At which biaxial strain in the (001) plane does the volume per atom of Rb2Ca2SbAs (P4mm) come to 37.385 Å³, within 0.030 Å³? This question is addressed by PBEsol calculations performed with VASP. The settings considered here are limited to 0, +0.5, +1 and +1.5 %.

The search begins at 0 %, where the value is 36.952 Å³.
The result to date is too low. It is established that stretching a crystal usually gives it more volume, so the search continues with +1 %, for which a value of 37.365 Å³ is obtained.
With 37.365 Å³ at +1 %, the target is met after two runs.